### Using number of layers to steer PtS2 (CdI2 type) toward a chosen ionisation energy

At which number of layers does the ionisation energy of PtS2 (CdI2 type) reach 5.27 eV, within 0.04 eV? We answer this with PBE+D3(BJ) calculations in GPAW. Only the settings 1, 2, 3 and 4 layers are available, so the search is limited to these values.

First setting: 2 layers. Result: 5.52 eV. Too high so far. To learn which way to move, we add a run at 4 layers, which gives 5.29 eV. The result matches the target within the tolerance, so we stop here.